The search concerns 9 crystals of space group P-6m2 that contain fluorine, and the goal is a density of 7.06 g/cm³, within 0.20 g/cm³. With PBE in Quantum ESPRESSO 7.5, the candidates are calculated one at a time. The table below lists the mean atomic mass of each candidate, which is already known.

```
candidate  mean atomic mass (u)
MgZnNF                    30.67
KCdCO3F                   32.93
KSrCO3F                   29.39
MgZnAsF                   45.90
Tl3BrF2                  121.84
KCaCO3F                   22.60
Hg2AsF                   123.78
HfAlN2F                   50.50
KPbCO3F                   46.47
```

Previous results for crystals of space group P-6m2 that contain fluorine indicate that a higher mean atomic mass mostly comes with a higher density. Candidates are chosen with this in mind.

1. For MgZnNF, the first candidate, the calculation gives 4.13 g/cm³.
2. Since the value falls short of the target, the search moves to HfAlN2F, whose mean atomic mass of 50.50 u is higher. Its result is 7.11 g/cm³.

This crystal is the one sought, and the search ends after two runs.